We want the share of O replaced by S at which the lattice parameter c of Ba3Sr3Pb2O2 (P-4m2) reaches 11.6557 Å, within 0.0600 Å, and we find it with PBE calculations in CP2K. The runs are limited to 0, 25, 50, 75 and 100 %, and nothing in between.

At 25 %, our first calculation gives 11.0679 Å. That lands below the target. To see which way to go, we run a second time at 0 % and get 10.8275 Å. If we draw a straight line through the last two points, it reaches the target near 86 %. We run the closest available setting, 75 %, and get 11.5455 Å. We move in the right direction, just not far enough. Next comes 100 %, and it gives 11.8341 Å. The target of 11.6557 Å falls between the results for 75 % and 100 %, two neighbouring settings, but neither result lands within the tolerance. The closer one is 75 %, at 11.5455 Å. If we draw a straight line between the two results, it reaches 11.6557 Å at about 85 %.